Problem: which of 12 crystals that contain oxygen has a density of 4.6 g/cm³, within 0.2 g/cm³? The density is calculated for one candidate at a time with PBEsol in VASP. Already available for each candidate is its mean atomic mass, as listed here.

| candidate | structure | mean atomic mass (u) |
|---|---|---|
| InPbO3 | cubic perovskite | 74 |
| MgCuO2 | Cmme | 30 |
| Hf2GeSnO8 | Pmmn | 56 |
| La5YTa2O14 | C2/m | 62 |
| HfFeNO | R3m | 66 |
| ZnCuSi2O6 | R3 | 28 |
| MgAl3GaCuO8 | R3m | 26 |
| Si3CO8 | Cmmm | 19 |
| CuAgO | Cmme | 62 |
| VPb2Se2ClO8 | P2_1 | 56 |
| InAgTeO | P3m1 | 92 |
| BaMn2SnO6 | P4/mmm | 46 |

Here we rely on earlier results for crystals that contain oxygen, in which a higher mean atomic mass mostly goes together with a higher density.

The first candidate is CuAgO, whose density comes out as 7.1 g/cm³.

Too high, then. Next is ZnCuSi2O6, whose mean atomic mass of 28 u is lower, and it yields 5.2 g/cm³.

To bring the result down, the search picks a crystal with a lower mean atomic mass: Si3CO8 (19 u). It gives 4.1 g/cm³.

From a linear estimate, the target corresponds to a mean atomic mass near 23 u. The closest remaining crystal is MgAl3GaCuO8, at 26 u, and its result is 4.5 g/cm³.

Since this crystal meets the target, the search is complete after four runs.